The task: among 12 crystals of space group P1, find one with a band gap of 1.47 eV, within 0.09 eV. Each candidate is calculated in turn with PW91 in GPAW. The geometry was not relaxed here. That step used PBE beforehand.

Each candidate comes with a known mean atomic mass:

| candidate | mean atomic mass (u) |
|---|---|
| Al3Ga2InN6 | 34.94 |
| Pd4BiAs2PBr4 | 94.59 |
| Si2GeSnO8 | 31.29 |
| Mg3ZnGe2Sn2N8 | 39.56 |
| Al4Sb2AsP | 57.17 |
| ZrHf2SnSe8 | 99.89 |
| Sr4Hf4Pb4BiAs | 155.51 |
| ScAlBr5Cl | 63.36 |
| MgZn3Ge2Sn2N8 | 44.70 |
| Mg2Zn2TeSeS2 | 56.26 |
| Al3GaIn2N6 | 38.70 |
| Li2CuWMoO8 | 37.32 |

For crystals of space group P1, earlier results help. When the mean atomic mass is higher, the band gap is mostly smaller. The choice follows this trend.

For Pd4BiAs2PBr4, the first candidate, the calculation gives 0.00 eV.

Too low. We move to a lower mean atomic mass and pick Al3GaIn2N6 (38.70 u). The result is 1.90 eV.

A straight line through the last two results puts the target at a mean atomic mass of about 51.35 u. Of those left, Mg2Zn2TeSeS2 comes nearest, at 56.26 u. It gives 1.43 eV.

It meets the tolerance. This crystal is the answer, found after three runs.